This search asks at which thickness of a film with (11-20) faces TaWN2 (P-6m2) reaches a surface energy of 2.57 J/m², within 0.02 J/m². Quantum ESPRESSO with PBEsol supplies the values. The available runs use 4.3, 5.8, 7.2 and 8.7 Å, and nothing lies in between.

A first run at 4.3 Å returns 2.83 J/m².

The search starts at the end of the available range, but the value there is too high. As a result, every remaining candidate lies on one side, and 5.8 Å comes next. It yields 2.56 J/m². This lies within the tolerance, so the search stops after two runs.